# Finding the biaxial strain in the (0001) plane at which ZnCdHgS3 (P3m1) reaches a target strain normal to the plane

For ZnCdHgS3 (P3m1), the biaxial strain in the (0001) plane is varied until the strain normal to the plane comes to -0.7 %, within 0.2 %. The calculations use PET-MAD-S 1.6 in UPET 0.3.1. The choice of setting is restricted to -2, -1, +1 and +2 %.

Starting at -1 % gives 0.8 %. Because a crystal that is stretched in a plane usually gets thinner across it, a value that is too high calls for a move toward +1 %. That run gives -0.8 %. With -0.8 % at +1 %, the target is met after two runs. Exactly -0.7 % corresponds to roughly +0.87 %, interpolated between the runs.